Among 11 crystals of two elements, one is sought whose mean nearest-neighbour distance equals 1.9113 Å within 0.0400 Å. The candidates are calculated one after the other with GFN1-xTB in tblite 0.8.0. For each candidate, the already known mean atomic mass is listed below.

| candidate | structure | mean atomic mass (u) |
|---|---|---|
| SiGe | Iba2 | 50 |
| Ga2O3 | R-3 | 37 |
| GeC4 | R3m | 24 |
| NiC6 | P6/mmm | 19 |
| Ru2O3 | C2/c | 50 |
| SiGe3 | P2/m | 61 |
| Ge15Pb | P3m1 | 81 |
| CuCl | wurtzite | 49 |
| Ge5Sn | P2/m | 80 |
| Ge2Sn | I4_1/amd | 88 |
| SiGe | zinc blende | 50 |

The choice is guided by earlier results for crystals of two elements: where the mean atomic mass is higher, the mean nearest-neighbour distance is mostly larger as well.

The search begins with Ge5Sn. Its mean nearest-neighbour distance is calculated to be 2.5002 Å. The value is too high. Taking CuCl next, whose mean atomic mass is 49 u and thus lower, gives 2.3848 Å. The result lies above the target. The next choice is therefore NiC6, whose mean atomic mass of 19 u is lower. Its result is 1.5559 Å. A straight line through the last two results puts the target at a mean atomic mass of about 32 u. Of the crystals left, Ga2O3 comes nearest, with 37 u. It gives 1.9018 Å. The search is thus complete: this crystal meets the requirement within the tolerance.